**A crystal with a chosen formation energy among crystals of space group P3m1 that contain chlorine**

The task is to find, among 14 crystals of space group P3m1 that contain chlorine, a crystal whose formation energy is -1.8731 eV/atom within 0.0600 eV/atom. Calculations with PET-MAD-S 1.6 in UPET treat one candidate after another.

The candidates and their known mean atomic masses are as follows.

| candidate | mean atomic mass (u) |
|---|---|
| LiCuBrCl | 46.5 |
| Na2InBr2Cl | 59.3 |
| Au2ICl | 139.1 |
| Cd2AsCl | 83.8 |
| Ag2ICl | 94.5 |
| Ca2PCl | 36.6 |
| Pb2SbCl | 142.9 |
| Mg2PCl | 28.8 |
| Cd4BiAsCl2 | 100.6 |
| Na2CuBr2Cl | 50.8 |
| Cd2PCl | 72.8 |
| Cu4BrCl3 | 55.1 |
| CsTiTlCl6 | 66.4 |
| Li2TaNbN2Cl2 | 48.3 |

The choice of candidate follows a pattern seen earlier for crystals of space group P3m1 that contain chlorine. Where the mean atomic mass is higher, the formation energy is mostly higher as well.

1. Starting with Na2CuBr2Cl, we obtain a formation energy of -1.3877 eV/atom.
2. Since the value exceeds the target, Ca2PCl follows, with a lower mean atomic mass of 36.6 u. It yields -1.8911 eV/atom.

This result lies within the tolerance, which identifies the crystal being searched for.